Determination of the pressure that gives RhO2 (rutile) a prescribed density

The question considered here is at which pressure the density of RhO2 (rutile) reaches 7.123 g/cm³, to within 0.009 g/cm³. It is answered by calculations with PBE in VASP 6.6.1. The available settings are restricted to 0, 1.5, 3 and 6 GPa, and no intermediate values can be computed.

The search begins at 6 GPa, where the value obtained is 7.210 g/cm³. The next run uses 3 GPa and gives 7.125 g/cm³. This setting was chosen because the value so far was too high, and pressure raises the density. The deviation from the target is within the tolerance, and the search ends here.